# Tuning the volume per atom of W3Te4Se2 (P3m1) through the strain along [1-100] under uniaxial stress

This search looks for the strain along [1-100] under uniaxial stress at which the volume per atom of W3Te4Se2 (P3m1) equals 24.90 Å³, with a tolerance of 0.03 Å³. The calculations are done with r2SCAN+rVV10 in VASP. Runs can be performed at -1.6, -0.8, 0, +0.8 and +1.6 % and at no other settings.

Run one is made at 0 % and gives 24.77 Å³. The current result is too low, and stretching a crystal usually gives it more volume. This points to +1.6 % as the next setting. The run there gives 25.02 Å³.

By a linear estimate from the two most recent runs, the target lies at about +0.83 %. At +0.8 %, the nearest available setting, the result is 24.89 Å³. This meets the tolerance. The search is complete.